The maximum atomic spin moment of Mn2HgIr4Ge (R-3m) should come to 3.81 μB, within 0.01 μB. The biaxial strain in the (0001) plane that achieves this is sought with r2SCAN in the unnamed code. The available settings are -3, -1.5, 0, +1.5 and +3 %, and nothing in between can be run.

At 0 %, the first result is 3.74 μB.

The value falls short of the target. To find the direction, a second run is made at +1.5 %. Result: 3.78 μB.

A straight line through the last two runs reaches the target near +2.6 %. The nearest available setting is +3 %, which gives 3.81 μB.

This lies within the tolerance. Done in three runs.